Aim of this series: the biaxial strain in the (110) plane giving Pd (fcc) a Fermi velocity of 2.92 ×10⁵ m/s within 0.02 ×10⁵ m/s, found from runs with r2SCAN in VASP. We could run the calculations at -3, -2, -1 and 0 %, and at no other settings.

First run at 0 %: 2.88 ×10⁵ m/s. The result of the first run, made at an end of the range of settings, was too low. That left only the settings on one side. -2 % was tried next and gave 3.06 ×10⁵ m/s. Target bracketed by -2 % and 0 %. Next run at -1 %, in between: 2.93 ×10⁵ m/s. That met the target within the tolerance. The search was closed after three runs. By interpolation between the runs, the setting for exactly 2.92 ×10⁵ m/s was about -0.80 %.